**Looking through crystals of three elements for a set quasiparticle mass enhancement**

Among 13 crystals of three elements, we look for a quasiparticle mass enhancement of 1.41, within 0.02. Calculations with PBEsol+DMFT in w2dynamics handle one candidate at a time. The atomic positions and cells come from an earlier relaxation with r2SCAN. The DMFT results are for the paramagnetic state at 600 K. Each candidate's maximum lasting d-shell moment is already known from past calculations. The table gathers them in one place.

```
candidate,max. lasting moment of a d shell (μB)
TaNbW2 (Pmmm),0.09
Ti2Nb4C3 (P-3m1),0.11
MoSiC2 (P6_3mc),0.13
Zr3NbC4 (Cmmm),0.00
TaV3C4 (Pm-3m),0.14
GaNi4Ge3 (Im-3m),0.04
TiVC (P4/nmm),0.41
YAl2Ni (P4/mmm),0.11
Al8Pt7Ru (Pm-3m),0.22
TaV3B4 (Cm),0.07
AlPtMo6 (Pm-3),0.00
Sr3V2O7 (I4/mmm),0.45
TiV3S8 (Immm),0.54
```

Among crystals of three elements, a larger maximum lasting d-shell moment usually goes with a larger quasiparticle mass enhancement. The search uses this as a guide.

The search opens with AlPtMo6. Its quasiparticle mass enhancement is 1.10.

This is below the target. A candidate with a larger maximum lasting d-shell moment should help, and Al8Pt7Ru has one, at 0.22 μB. Its result is 1.07.

The result for Al8Pt7Ru moved away from the target, against the rule of thumb. So the maximum lasting d-shell moment is not all that counts. The search goes on. Since the value lies below the target, the search picks Sr3V2O7, whose maximum lasting d-shell moment of 0.45 μB is larger. It gives 1.70.

This is above the target. A candidate with a smaller maximum lasting d-shell moment should help, and TiVC has one, at 0.41 μB. Its result is 1.42.

This crystal is the one the search was looking for.